### Searching among crystals of space group C2/m for a crystal with a chosen maximum zone-centre phonon frequency without LO shift

The aim is to find which of 10 crystals of space group C2/m has a maximum zone-centre phonon frequency without LO shift of 451 cm⁻¹, within 10 cm⁻¹, calculating one candidate at a time with PBE in GPAW.

Listed here is mean nearest-neighbour distance for the candidates, as found in earlier calculations.

```
candidate,mean nearest-neighbour distance (Å)
NaAuBr3,2.5858
SnC3O8,1.5636
W3Si4Ge2,2.6332
Cu2PdPt,2.6625
SiGe2,2.4123
Bi4PClO4,2.3987
TaNbGa6,2.7080
Cs2BrCl,3.5824
TaNbAl6,2.7251
K5Br2Cl3,3.2084
```

Guiding the choice is a rule from earlier results for crystals of space group C2/m: as mean nearest-neighbour distance rises, maximum zone-centre phonon frequency without LO shift mostly falls.

For the first candidate, Bi4PClO4, the maximum zone-centre phonon frequency without LO shift comes out at 465 cm⁻¹. Since the result is too high, SiGe2 is chosen next for its larger mean nearest-neighbour distance of 2.4123 Å, and it gives 450 cm⁻¹. With this result the crystal that was looked for has been found.